Tuning the density of TaNb2N3 (P2_1/m) by strain along [001] under uniaxial stress

At which strain along [001] under uniaxial stress does TaNb2N3 (P2_1/m) reach a density of 10.263 g/cm³, within 0.005 g/cm³? We determine this by PET-OMat-S calculations with UPET. Keep in mind that calculations are possible at -2, -1, 0, +1 and +2 % and at no other settings.

At 0 %, the first calculation gives 10.312 g/cm³. Known from physics: stretching a crystal usually lowers its density. With the current value too high, the search moves to +1 % and obtains 10.287 g/cm³. From a linear estimate through the two most recent runs, the target should lie at about +2.0 %. The next run is at +2 %, the nearest available setting, and gives 10.260 g/cm³. With this, the target of 10.263 g/cm³ is met within the tolerance, and the search stops.